Strain along [010] under uniaxial stress as a handle on the transverse strain of ScNbPb2O6 (Pmm2)

So, for ScNbPb2O6 (Pmm2), we're looking for the strain along [010] under uniaxial stress where the transverse strain comes out at 0.270 %, within 0.050 %. Each run is an LDA calculation in SIESTA 5.4.2. Here the choice is fixed in advance: a run is possible at -1.6, -0.8, +0.8 and +1.6 % and at no other setting.

We start at +1.6 % and get -0.431 %. With the value too low, and given that a crystal that is stretched in one direction usually shrinks across it, the next setting to try is -0.8 %. It gives 0.248 %. Here the result is inside the tolerance, and the search is done after two runs.